Target: a minimum direct gap of 2.48 eV for SnS2 (CdI2 type), within 0.01 eV. Calculations with HSE06@PBE in GPAW search over number of layers. All crystal structures had first been relaxed with PBE+D3(BJ). Available settings for runs: 1, 2, 3 and 4 layers, and none in between.

Run one: 1 layer, with 2.67 eV. The first run used the extreme setting and gave a value that is too high, so only settings on one side remain. The next is 2 layers, which gives 2.54 eV. The last step went the right way but not far enough. At 4 layers, further on, the result is 2.48 eV. That meets the target of 2.48 eV within tolerance. The search stops here, after three runs.

The runs above, in sequence:

| layers | minimum direct gap (eV) |
|---|---|
| 1 | 2.67 |
| 2 | 2.54 |
| 4 | 2.48 |